Search for the biaxial strain in the (0001) plane at which TaNbAg2O6 (R3) reaches a target density

For TaNbAg2O6 (R3), the biaxial strain in the (0001) plane is varied until the density is 8.334 g/cm³ within 0.020 g/cm³. All runs use PBEsol in GPAW 26.7.0. Calculations can be run at -3, -1.5, 0, +1.5 and +3 % only.

The first run, at 0 %, gives 8.115 g/cm³. So far the result is too low, and because stretching a crystal usually lowers its density, the search moves to −1.5 %: 8.223 g/cm³.

A linear estimate through the last two results gives about −3.0 %. Nearest available is −3 %: 8.335 g/cm³. This is within the tolerance. The search is complete after three runs.